**Finding the biaxial strain in the (001) plane that gives LiInSn2O6 (Pmm2) a chosen density**

The aim is to find the biaxial strain in the (001) plane that gives LiInSn2O6 (Pmm2) a density of 5.51 g/cm³, to within 0.01 g/cm³. Runs with MACE-MPA-0+D3(BJ) in MACE settle the question. Runs are available only at the following settings: -1.5, -1, -0.5 and 0 %.

Starting at 0 %, the calculation gives 5.42 g/cm³. The value so far is too low. Since stretching a crystal usually lowers its density, the next setting to try is -0.5 %, and it gives 5.45 g/cm³.

Drawing a straight line through the last two results puts the target near -1.50 %. The closest setting on offer is -1.5 %, and it gives 5.51 g/cm³. That is within the tolerance of the target, so the search ends after three runs in total.